Solution: choosing the thickness of a film with (10-10) faces that gives MgO (P6_3/mmc) its wanted electron affinity

For MgO (P6_3/mmc), find the thickness of a film with (10-10) faces at which the electron affinity comes to 1.878 eV within 0.005 eV. Each run is a calculation with HSE06@PBE in GPAW. All structures come from an earlier relaxation with PBEsol, a different method. At settings other than 9.1, 12.1, 15.1 and 18.1 Å, no runs are possible.

At 15.1 Å, the first run gives 1.851 eV. That is too low, and one run alone does not show which way to go, so a second run is made at 18.1 Å. It gives 1.831 eV.

The last step went the wrong way, so the next run is at 12.1 Å, on the other side. It gives 1.880 eV. Here the result meets the target of 1.878 eV within the tolerance, and the search is finished.